# Uniaxial stress of Zr3HfC4 (Pm-3m) as a function of strain along [111] under uniaxial stress

Goal of this search: a uniaxial stress of 3.4 GPa for Zr3HfC4 (Pm-3m), with a tolerance of 0.6 GPa. The setting varied is strain along [111] under uniaxial stress. Calculations use SevenNet-0 in SevenNet. We may pick from -2, -1, +1 and +2 %. No other setting can be run.

The first run, at -2 %, gives -6.3 GPa. Our value is too low. Because more stretching needs more tensile stress, the search moves toward -1 %. That run gives -3.2 GPa. By a straight line through the last two points, the target lies at about +1.1 %. The run at +1 %, the nearest setting, gives 3.2 GPa. The result matches 3.4 GPa within the tolerance. We stop here.

The table below lists every run described above, in the order in which it was made.

\begin{tabular}{lr}
\hline
strain (\%) & uniaxial stress (GPa) \\
\hline
-2 & -6.3 \\
-1 & -3.2 \\
1 & 3.2 \\
\hline
\end{tabular}